# Screening crystals of space group R-3m by band gap

The task is to find, among 14 crystals of space group R-3m, one whose band gap is 2.184 eV within 0.100 eV. The band gap comes from PBE calculations in GPAW, run for one candidate at a time. Before these calculations, the structures had been relaxed with r2SCAN. The mean atomic mass is already known for every candidate and is listed below.

```json
[
  {"candidate": "Al6O", "mean atomic mass (u)": 25.4},
  {"candidate": "ScAgO2", "mean atomic mass (u)": 46.2},
  {"candidate": "Mo2As2O", "mean atomic mass (u)": 71.5},
  {"candidate": "NaBiTe2", "mean atomic mass (u)": 121.8},
  {"candidate": "Sc3Zn2InO8", "mean atomic mass (u)": 36.3},
  {"candidate": "CaCN2", "mean atomic mass (u)": 20.0},
  {"candidate": "Cd2TeS", "mean atomic mass (u)": 96.1},
  {"candidate": "TaRu", "mean atomic mass (u)": 141.0},
  {"candidate": "NaYS2", "mean atomic mass (u)": 44.0},
  {"candidate": "LaAgO2", "mean atomic mass (u)": 69.7},
  {"candidate": "Ge2TeS", "mean atomic mass (u)": 76.2},
  {"candidate": "LuAgO2", "mean atomic mass (u)": 78.7},
  {"candidate": "HgZnTe2", "mean atomic mass (u)": 130.3},
  {"candidate": "LaCuO2", "mean atomic mass (u)": 58.6}
]
```

Earlier results for crystals of space group R-3m show that those with a higher mean atomic mass mostly have a smaller band gap. That guides the choice of the next candidate. The search begins with CaCN2, which gives 3.652 eV. That is too high, so the next pick has a higher mean atomic mass: LaAgO2, with 69.7 u. It gives 2.972 eV. Linearly, the last two results point to a mean atomic mass near 127.3 u. The next candidate is HgZnTe2, whose mean atomic mass of 130.3 u is nearest, and it gives 0.000 eV. From the last two results, the linear estimate is a mean atomic mass of about 85.8 u. Among those left, LuAgO2 is nearest with 78.7 u. It gives 2.122 eV. That matches the target within the tolerance, so the search stops with this crystal.